## Finding a target formation energy among crystals that contain scandium

Target formation energy: -1.7667 eV/atom, within 0.1000 eV/atom. Candidates: 15 crystals that contain scandium. Calculated one by one, r2SCAN, GPAW. Mean atomic mass for all candidates, known beforehand:

```
candidate         mean atomic mass (u)
ScBi (rock salt)                126.97
ScAlAs2 (P3m1)                   55.45
ScAlO3 (R-3)                     23.99
LaScTa2O8 (I-4)                  56.15
Sc2InBN4 (P3m1)                  33.95
ScPt3B (Pm-3m)                  128.20
ScAuSi (P-6m2)                   90.00
YScAlN3 (C2/m)                   33.81
YSc3InN5 (Imm2)                  40.86
MgSc2HfO6 (Imm2)                 38.87
Sc2Ti2O7 (Fd-3m)                 27.06
Y6ScAlN8 (P2/m)                  44.84
KScPb2Se6 (Amm2)                 97.23
KScSn2O6 (Amm2)                  41.75
YSc2In2N5 (C2/c)                 47.85
```

We pick using a trend seen before in crystals that contain scandium. Those with a higher mean atomic mass mostly have a higher formation energy. The trend is not assumed beyond crystals that contain scandium.

YSc2In2N5 first. Result: -1.2074 eV/atom. Too high. Next comes YScAlN3, whose mean atomic mass is lower at 33.81 u. Its result is -1.6668 eV/atom. This is the crystal we were looking for. The search ends.